## Matching a required density among crystals of space group I4/mmm

Among 15 crystals of space group I4/mmm, one with a density of 3.695 g/cm³, within 0.400 g/cm³, is sought. Calculations use PBEsol in VASP 6.6.1, one candidate per run.

The table gives the known mean atomic mass of every candidate.

```
candidate   mean atomic mass (u)
CsN2                       53.64
Na5Li3F8                   17.98
Cu3IBr2                    79.56
Ti2W3                     129.45
Cd3Se2S                    87.87
SrAl2Ag2                   71.46
MnAgGe                     78.48
La2As                     117.58
CsRe2P2                   113.46
Sc2SO2                     30.79
Pb3TeSe2                  151.19
BaZn2Si2                   64.85
W2Mo                      154.54
InNi4Sn2Sb                 88.60
Zn2CdO3                    48.53
```

Earlier results for crystals of space group I4/mmm show that those with a higher mean atomic mass mostly have a higher density. This guides the choice of the next candidate. Candidate one, Cd3Se2S, yields 6.766 g/cm³. To bring the value down, CsN2 (mean atomic mass 53.64 u, so lower) is tried: 3.589 g/cm³. That meets the target within the tolerance. This crystal is the one sought, and the search ends here.